The question is which of 14 crystals that contain indium has an elastic constant C11 of 114.36 GPa, within 10.00 GPa. The elastic constant C11 is calculated with LDA in GPAW, one candidate at a time.

The mean nearest-neighbour distance of each candidate is known from earlier calculations. The values are listed below.

```
candidate          mean nearest-neighbour distance (Å)
In4AsP3 (I-42m)                                  2.530
ZnGaInSe4 (I-4)                                  2.440
InAsO4 (I4_1/a)                                  1.795
InPd (CsCl type)                                 2.784
InBPN (P3m1)                                     1.800
Li2InAg (F-43m)                                  2.764
AlInO3 (R32)                                     1.957
In2SbP (P-4m2)                                   2.612
Al2InP3 (P3m1)                                   2.373
In4SbP3 (I-42m)                                  2.553
LaIn (CsCl type)                                 3.334
InAs (wurtzite)                                  2.603
HfInAg2 (Heusler)                                2.856
Ti3InC (Pm-3m)                                   2.252
```

The choice of candidates relies on earlier results for crystals that contain indium. There, the elastic constant C11 mostly falls as the mean nearest-neighbour distance rises. Those with a larger mean nearest-neighbour distance mostly have a lower elastic constant C11.

The search starts with AlInO3. The calculated elastic constant C11 is 381.86 GPa. The value lies above the target. So the next candidate should have a larger mean nearest-neighbour distance. HfInAg2 is chosen, at 2.856 Å. Its result is 146.80 GPa. Too high. The next pick is LaIn, whose mean nearest-neighbour distance is larger, at 3.334 Å. It gives 69.11 GPa. After three runs, the search is closed without a result. By the guiding rule and the values obtained, the wanted crystal should have a mean nearest-neighbour distance between 2.856 Å and 3.334 Å. No remaining candidate has a mean nearest-neighbour distance in that range. The nearest value came from HfInAg2, at 146.80 GPa.